## Finding the thickness of a film with (100) faces that gives YAgTe2 (P-42_1m) the wanted mean nearest-neighbour distance

At what thickness of a film with (100) faces does the mean nearest-neighbour distance of YAgTe2 (P-42_1m) come to 2.844 Å (within 0.002 Å)? To find out, we ran PET-OMAD-S calculations in UPET. The available settings are 6.9, 10.4, 13.8 and 17.3 Å, and no others can be run.

We start at 10.4 Å and get 2.811 Å.

The value is too low, but one run does not show the direction. We try 17.3 Å next and get 2.843 Å.

With that, the result is inside the tolerance and no further runs are needed.